The task was to find the biaxial strain in the (001) plane at which the mean nearest-neighbour distance of InAu2PdSn4 (P2/m) reached 2.753 Å, within 0.001 Å. This was answered with calculations using PBEsol in SIESTA. Only the settings -0.75, 0, +0.75 and +1.5 % were accessible to the calculations.

Starting at 0 %, the calculation returned 2.746 Å. The value at that point was too low. Since stretching a crystal usually moves its atoms apart, the next run used +0.75 %, which gave 2.753 Å. The value fell within the tolerance around the target of 2.753 Å, which ended the search.